This section looks for a crystal among 8 crystals that contain chlorine whose band gap is 2.32 eV, within 0.10 eV. Candidates are calculated one after another with G0W0@PBEsol in VASP 6.6.1. Before these calculations, the crystal structures had been relaxed with rev-vdW-DF2.

Below, each candidate is shown with its mean atomic mass, which is available in advance.

| candidate | structure | mean atomic mass (u) |
|---|---|---|
| BiSeCl | P6_3mc | 108 |
| In2ICl | Amm2 | 98 |
| PbCl2 | P6_3mc | 93 |
| Ga2PCl | R3m | 51 |
| CdCl2 | R-3m | 61 |
| Na2ICl | Amm2 | 52 |
| HgCl2 | R-3m | 90 |
| BiSCl | P6_3mc | 92 |

Guided by earlier results for crystals that contain chlorine, the search assumes that a higher mean atomic mass mostly means a smaller band gap.

First in line is CdCl2, with a band gap of 5.26 eV. The result exceeds the target. Moving to a higher mean atomic mass, the next candidate is BiSeCl (108 u), which gives 1.86 eV. The last two results, joined by a straight line, point to a mean atomic mass near 102 u. Next is In2ICl, whose mean atomic mass of 98 u is the closest remaining. The result is 1.70 eV. The result for In2ICl moved away from the target, against the rule of thumb, so mean atomic mass is not all that counts. The search goes on. With the result too low, BiSCl follows, having a lower mean atomic mass of 92 u. It gives 2.29 eV. This is the crystal that was looked for, so the search ends here.